**Crystals that contain sulfur screened by minimum direct gap**

Question: which of the 8 crystals that contain sulfur has a minimum direct gap of 1.596 eV, within 0.080 eV? The minimum direct gap is calculated with GLLB-SC in GPAW, one candidate at a time. Before these calculations, the structures had been relaxed with HSE06.

Each candidate, with its mean atomic mass, which is already known:

| candidate | mean atomic mass (u) |
|---|---|
| SnS2 (Fd-3m) | 61 |
| Pt8SeS7 (P1) | 117 |
| MgCdS2 (P3m1) | 50 |
| Ba3Se2S (Immm) | 100 |
| CdZnS2 (I-42d) | 60 |
| MgPb2SeS2 (P-3m1) | 97 |
| In2S3 (R-3c) | 65 |
| ScCuS2 (R-3m) | 43 |

The choice is guided by earlier results for crystals that contain sulfur, in which those with a higher mean atomic mass mostly have a smaller minimum direct gap. Starting with CdZnS2, the minimum direct gap comes out as 2.776 eV. Too high. Next candidate, higher in mean atomic mass: MgPb2SeS2 (97 u), with 1.554 eV. This meets the target of 1.596 eV, so the search ends with this crystal.